# Identifying a crystal with a specified maximum zone-centre phonon frequency without LO shift among crystals that contain mercury

The aim of this search is to find which of 14 crystals that contain mercury has a maximum zone-centre phonon frequency without LO shift of 316.0 cm⁻¹, within 8.0 cm⁻¹. The maximum zone-centre phonon frequency without LO shift is calculated for one candidate at a time with rev-vdW-DF2 in CP2K. For each candidate, the mean nearest-neighbour distance has been determined in earlier calculations. These values are as follows.

```
candidate    structure  mean nearest-neighbour distance (Å)
HgS             P3_221                               2.4392
CdHg4S5          I-4m2                               2.5837
HgTe            P3_221                               2.7982
HgZnTe2            R3m                               2.7355
NiHg4            Im-3m                               2.6580
ZnHgS2            P3m1                               2.4105
Hg2TeS             R3m                               2.6621
Hg2SeS           P-4m2                               2.6302
Hg2TeSe          P-4m2                               2.7705
HgTe       zinc blende                               2.8877
Hg5Te4Se        I4/mmm                               2.9699
CdHg2           I4/mmm                               3.1773
HgCdSe2           P3m1                               2.6944
HgSe            P3_221                               2.5969
```

The choice among the candidates draws on earlier results for crystals that contain mercury, in which those with a larger mean nearest-neighbour distance mostly have a lower maximum zone-centre phonon frequency without LO shift.

1. The first candidate is NiHg4, whose maximum zone-centre phonon frequency without LO shift comes out as 200.2 cm⁻¹.
2. As the value is too low, the search moved to a smaller mean nearest-neighbour distance, taking HgS (2.4392 Å). The outcome was 313.5 cm⁻¹.

This crystal is therefore the one sought, and the search is concluded after two runs.